I want to find which of the 15 crystals of two elements reaches a density of 8.38 g/cm³, within 0.40 g/cm³. To answer this I calculate one candidate at a time with PBE in VASP.

For each candidate I already have the mean atomic mass:

| candidate | mean atomic mass (u) |
|---|---|
| Be2H (P4/mmm) | 6.34 |
| Sr2Br (P6/mmm) | 85.05 |
| GaIr4 (Im-3m) | 167.72 |
| TeF (rock salt) | 73.30 |
| Ta2Br (I4_1/amd) | 147.27 |
| CrC2 (I4/mmm) | 25.34 |
| Ge3S4 (P-43m) | 49.45 |
| Cu3I (Cu3Au type) | 79.38 |
| MgS (wurtzite) | 28.18 |
| Ba2H (I4/mmm) | 91.89 |
| ErBe (NiAs type) | 88.14 |
| HfF2 (fluorite) | 72.16 |
| AlNi3 (Im-3m) | 50.77 |
| Lu3F2 (Pm-3m) | 112.58 |
| Y2S (I4_1/amd) | 69.96 |

For crystals of two elements, earlier results link a higher mean atomic mass to a higher density in most cases. That guided which candidate I took. Starting with Y2S, I obtain a density of 4.35 g/cm³. Since the result is below the target, I picked a crystal with a higher mean atomic mass: Lu3F2, at 112.58 u. It gives 8.12 g/cm³. This crystal meets the criterion, so I stopped after two runs.